### Finding the biaxial strain in the (010) plane that gives TaNbO5 (Pmc2_1) its desired density

At which biaxial strain in the (010) plane does the density of TaNbO5 (Pmc2_1) reach 4.786 g/cm³, within 0.010 g/cm³? Calculations with r2SCAN in the unnamed plane-wave code are used to answer this question. Within this study, a crystal can be computed at -1, 0, +1 and +2 % only.

The search begins at 0 %, where the result is 4.865 g/cm³. It is well established that stretching a crystal usually lowers its density. As the current result was too high, the setting +1 % was the sensible next choice, and it returned 4.792 g/cm³. That is close enough to the target of 4.786 g/cm³, so the search stops after two runs.